NiSi2 (fluorite): biaxial strain in the (001) plane required for a target volume per atom

Aim: find the biaxial strain in the (001) plane at which NiSi2 (fluorite) has a volume per atom of 13.21 Å³, within 0.01 Å³. Calculations with PBEsol in VASP. Runs can be set up at -1, 0, +1 and +2 %. Intermediate settings are not possible.

Run 1, at +1 %, gives 13.13 Å³. So far the value is too low. The next run uses +2 %, chosen because stretching a crystal usually gives it more volume. It gives 13.21 Å³. That meets the target 13.21 Å³ within tolerance. Search stopped after two runs.